We search 11 crystals of 5 elements for a band gap of 2.07 eV, within 0.08 eV, calculating one candidate at a time with PBE+D3 in GPAW 26.7.0. The crystal structures were relaxed beforehand with PBEsol. Each candidate's mean atomic mass is known beforehand and is given here.

\begin{tabular}{lrr}
\hline
candidate & structure & mean atomic mass (u) \\
\hline
MgZn2Al2Si3N8 & Pm & 25.33 \\
Al2Ga2In4Sb3As5 & Amm2 & 87.04 \\
Al10GaInP6N6 & P1 & 30.18 \\
Zn4Be2TeSe3S2 & Cm & 59.01 \\
Mg2ZnAl2Si3N8 & Pm & 22.77 \\
Li4GeSn3N4O4 & P1 & 36.03 \\
Al2Ga2In4SbAs7 & Amm2 & 81.18 \\
Tl8Te2SeC4S & R3m & 128.08 \\
Al2Ga2SbAsP2 & Cm & 56.51 \\
ZnCd5BiAsP2 & Amm2 & 97.33 \\
AlGa2InAs2N2 & Pmm2 & 57.39 \\
\hline
\end{tabular}

Among crystals of 5 elements, a higher mean atomic mass has mostly gone with a smaller band gap in earlier results, and the search uses this as a guide.

1. The search begins with Tl8Te2SeC4S. Its band gap is 0.00 eV.
2. Being below the target, this calls for a lower mean atomic mass. Al2Ga2SbAsP2, at 56.51 u, gives 0.59 eV.
3. The value is too low, so we turn to Mg2ZnAl2Si3N8, whose mean atomic mass is lower at 22.77 u. Its result is 2.17 eV.
4. A linear estimate from the last two results places the target near a mean atomic mass of 24.91 u. The closest remaining candidate is MgZn2Al2Si3N8, at 25.33 u, with 2.12 eV.

This crystal satisfies the tolerance and is the one looked for, and the search concludes after four runs.